Which of these 8 crystals that contain tantalum has a density of states near the Fermi level of 1.830 states/eV per atom, within 0.050 states/eV per atom? We calculate the density of states near the Fermi level with WC in Quantum ESPRESSO 7.5, one candidate at a time.

From earlier calculations we already know the volume per atom of every candidate. These values are collected in the following table.

```
candidate,structure,volume per atom (Å³)
Zr2Ta2CN,P3m1,14.762
TaC,P6_3/mmc,12.958
TaRh3,Cu3Au type,14.342
TaAlRu2,Heusler,14.466
TiTa,P4/nmm,17.191
ZrTaC2,P4/mmm,11.801
TaWSiC,P3m1,13.071
TaPd3,Cu3Au type,15.156
```

For crystals that contain tantalum, earlier results give a useful rule: the volume per atom and the density of states near the Fermi level mostly rise together, so a larger volume per atom points to a higher density of states near the Fermi level. We let this guide the search. The search starts at TaAlRu2, and the density of states near the Fermi level we obtain is 0.033 states/eV per atom. To bring the result up, we pick a crystal with a larger volume per atom, namely TiTa at 17.191 Å³. The calculation gives 1.799 states/eV per atom. This crystal meets the target of 1.830 states/eV per atom within the tolerance, so it is the one we were looking for. The search took two runs.